Density of W4MoN5 (P-6m2) as a function of biaxial strain in the (0001) plane

Calculations with LAK in VASP determine the biaxial strain in the (0001) plane at which the density of W4MoN5 (P-6m2) comes to 14.84 g/cm³, within 0.04 g/cm³. Runs are available only at -2, -1, 0, +1 and +2 %.

The first run, at 0 %, gives 14.44 g/cm³. So far the value was too low. The next setting, −2 %, lies on the side indicated by the fact that stretching a crystal usually lowers its density. Its result was 14.83 g/cm³. The target of 14.84 g/cm³ is met within the tolerance, and the search is complete.